## The share of S replaced by Te at which WMoSe2S2 (Pm) reaches a target volume per atom

For WMoSe2S2 (Pm), we search for the share of S replaced by Te at which the volume per atom equals 22.1 Å³ within 0.2 Å³. All runs use r2SCAN+D3(BJ) in VASP 6.6.1. Only 0, 25, 50, 75 and 100 % are available as settings for the runs.

At 25 %, the first calculation yields 20.1 Å³. The value is too low. A single run cannot show the direction, so a second run at 0 % follows and gives 19.3 Å³.

That moves away from the target, so the next run is at 50 %, in the opposite direction, and yields 21.1 Å³. The linear estimate from the last two runs points to about 78 %. We run at 75 %, the closest available setting, and obtain 22.0 Å³. With this run the target 22.1 Å³ is met within the tolerance. The search is complete after four runs.

Here are all the runs from the steps above, listed in the order in which they run.

```
share replaced (%)  volume per atom (Å³)
25                                  20.1
0                                   19.3
50                                  21.1
75                                  22.0
```